We want the share of Cd replaced by Be at which CdTe (zinc blende) has a longitudinal speed of sound of 3.5 km/s, give or take 0.1 km/s, and find it with PBEsol in Quantum ESPRESSO 7.5. The runs are restricted to 0, 25, 75 and 100 %. No other settings can be used.

A first calculation at 0 % yields 3.2 km/s.
With the first run at the end of the available range and its result too low, the search can only move one way. Next is 25 %, which gives 3.5 km/s.
This meets the target of 3.5 km/s within the tolerance, so no further runs are needed.